Calculations with PET-OMAD-S in UPET 0.3.1 are used to find the biaxial strain in the (010) plane at which the density of In4NiAg6Au (Cm) comes to 10.64 g/cm³, within 0.02 g/cm³. Calculations can be run only at the settings -2, -1, 0, +1 and +2 %, so the answer has to be taken from among these values.

A first run is made at 0 %. It gives 10.70 g/cm³. It is known that stretching a crystal usually lowers its density. As the value obtained so far is too high, the search moves to +1 %, and the result there is 10.61 g/cm³. The target of 10.64 g/cm³ falls between the results for 0 % and +1 %, which are adjacent settings, and neither result is close enough. Of the two, +1 % comes nearest with 10.61 g/cm³. Interpolating linearly, the target would be met at roughly +0.7 %.